### Determination of the strain along [0001] under uniaxial stress at which ZrN (NiAs type) attains a specified density

Which strain along [0001] under uniaxial stress gives ZrN (NiAs type) a density of 7.390 g/cm³, to a tolerance of 0.005 g/cm³? Runs with PBEsol in VASP 6.6.1 settle the question. Calculations are available at the following settings only: -1, -0.5, 0, +0.5 and +1 %.

The initial run is made at 0 % and gives 7.404 g/cm³. The last value was too high, and stretching a crystal usually lowers its density. Accordingly, +1 % is tried next and yields 7.360 g/cm³. Linear estimation from the last two runs suggests +0.32 %. Taking the nearest available setting, +0.5 %, one obtains 7.381 g/cm³. The target of 7.390 g/cm³ lies between the results for 0 % and +0.5 %, which are neighbouring settings, but neither falls within the tolerance. The closer of the two is +0.5 %, at 7.381 g/cm³. A linear interpolation between them reaches the target at about +0.30 %.

All runs are summarised in the table below, in chronological order.

```
strain (%)  density (g/cm³)
0                     7.404
1                     7.360
0.5                   7.381
```